Among 10 crystals that contain tantalum, I look for a minimum direct gap of 1.4 eV within 0.1 eV. Each candidate is calculated in turn with PBE+D3(BJ) in GPAW 26.7.0. For each candidate, earlier calculations provide the formation energy, which I list below.

| candidate | formation energy (eV/atom) |
|---|---|
| TaReMo2S8 (Pmm2) | −1.02 |
| TaAsCl8 (P2) | −1.20 |
| Ta2Re2Se3S5 (Pm) | −0.88 |
| TaPF8 (Cmmm) | −2.51 |
| TaVMo2O11 (R3m) | −2.16 |
| TaBiF8 (Cmmm) | −2.73 |
| ScTaCl8 (P2) | −1.74 |
| TaBiC2 (R3m) | 0.71 |
| TaNbMo2O11 (R3m) | −2.33 |
| TaGaAs2Br2 (Pm) | −0.40 |

For crystals that contain tantalum, earlier results indicate that the minimum direct gap is mostly smaller where the formation energy is higher. This guides my choice. A first calculation for TaNbMo2O11 yields 2.4 eV. The result exceeds the target. I therefore choose Ta2Re2Se3S5, whose formation energy is higher at −0.88 eV/atom, and obtain 1.2 eV. Drawing a straight line through the two most recent results, I place the target at a formation energy of about −1.12 eV/atom. Among those left, TaAsCl8 (−1.20 eV/atom) lies nearest and gives 2.3 eV. A linear estimate from the last two points gives a formation energy of about −0.94 eV/atom. I therefore calculate TaReMo2S8, with −1.02 eV/atom the closest remaining, and get 1.4 eV. I therefore take this crystal as the one I was looking for, since its result meets the target within the tolerance. In total I made four runs.